The aim is to find the biaxial strain in the (0001) plane at which WSeS (P-3m1) has a strain normal to the plane of 0.68 %, within 0.07 %. Each run is a PBE+D3(BJ) calculation in GPAW. The available settings are -2, -1, +1 and +2 %, and runs at any other setting are not possible.

At +2 %, the result is -0.68 %.

The search moves to +1 %, because the value is too low and a crystal that is stretched in a plane usually gets thinner across it. At +1 % the result is -0.34 %.

From the last two runs, a linear estimate gives roughly -2.0 %. The closest setting that can be used is -2 %. It yields 0.71 %.

That meets the target of 0.68 %. Search complete.